This search targets a band gap of 2.63 eV (within 0.03 eV) for Ga3AlN4 (P3m1) by varying the pressure. All runs use PBEsol in VASP. Calculations were feasible at 0, 5, 10 and 20 GPa and at no other setting.

At 0 GPa, the first calculation yields 2.31 eV. My first result, obtained at one limit of the settings, was below the target. With only one direction left to explore, I ran 10 GPa next and obtained 2.62 eV. This is close enough to 2.63 eV to meet the tolerance, and I stopped there.